This section locates the biaxial strain in the (111) plane at which the calculated minimum direct gap of NaF (rock salt) equals 6.029 eV, within 0.009 eV. All runs use PBEsol in VASP. No setting other than -0.75, 0, +0.75 and +1.5 % can be sampled.

At +0.75 %, the initial calculation yields 6.105 eV. The value is too high. To learn which way to move, a second run at +1.5 % is made, giving 6.034 eV. The result is close enough to the target of 6.029 eV, so no further runs are needed.